### Crystals of two elements: selection by effective electron mass

For 10 crystals of two elements, the question is which one reaches an effective electron mass of 0.276 mₑ within 0.020 mₑ. One candidate after another is calculated with r2SCAN+D3(BJ), using the unnamed code.

Earlier calculations give the band gap of each candidate, as listed below.

| candidate | structure | band gap (eV) |
|---|---|---|
| Sb2Te3 | R-3m | 0.306 |
| PbF4 | I4/mmm | 2.719 |
| ZnP2 | Pna2_1 | 1.637 |
| MgCl2 | CdI2 type | 6.422 |
| InSe | P6_3/mmc | 0.875 |
| WS2 | P6_3/mmc | 1.119 |
| CdI2 | P4_2/nmc | 2.630 |
| GeC | P3m1 | 2.372 |
| CdSe | zinc blende | 1.075 |
| Sn2O3 | C2/m | 1.568 |

Earlier results for crystals of two elements show that those with a larger band gap mostly have a larger effective electron mass, and this guides the choice.

The search starts with PbF4, whose effective electron mass is found to be 0.674 mₑ. Since the result exceeds the target, the next candidate is Sb2Te3, with a smaller band gap of 0.306 eV. Its result is 0.112 mₑ. The last two results, on a straight line, point to a band gap near 1.010 eV. Among the candidates not yet calculated, CdSe (1.075 eV) lies nearest and gives 0.096 mₑ. The result for CdSe moved away from the target, against the rule of thumb, so the band gap is not all that determines the outcome. The search continues. Because the last result is too low, CdI2 is chosen next for its larger band gap, 2.630 eV. It yields 0.266 mₑ. With this value inside the tolerance, the search is complete after four runs.